Identification of a crystal with a target Debye temperature among crystals that contain tungsten

For a set of 12 crystals that contain tungsten, a candidate with a Debye temperature of 349.66 K, within 9.00 K, was sought. The calculations were performed with UPET and PET-OMat-S, one candidate at a time.

For each candidate, the mean atomic mass is already known and is given in the table below.

```
candidate	structure	mean atomic mass (u)
Ti2NiW	P4/mmm	85
WMoSi2Ge2	C2/m	80
TaWMoN3	R3	84
TaW3	Cmmm	183
VWSi	I4mm	88
Ti3Al2W3	R32	94
ZrWMo2N4	P-3m1	65
Ta2Nb2WB5	R-3m	79
TiAgRuW	P4mm	110
PtIrWMo	Pmm2	167
TaCr2WN2	P4mm	83
Hf3Ti2WN6	Pm	75
```

Candidates were selected with the help of earlier results for crystals that contain tungsten, which show that a higher mean atomic mass mostly coincides with a lower Debye temperature.

A value of 511.97 K was obtained for the first candidate, TaCr2WN2.

As the value was too high, TiAgRuW was taken next because of its higher mean atomic mass of 110 u. A value of 303.11 K was obtained.

According to a linear estimate, the target corresponded to a mean atomic mass of about 104 u. The next candidate was Ti3Al2W3 (94 u), which gave 345.38 K.

This crystal is therefore the one that was sought, and the search was ended.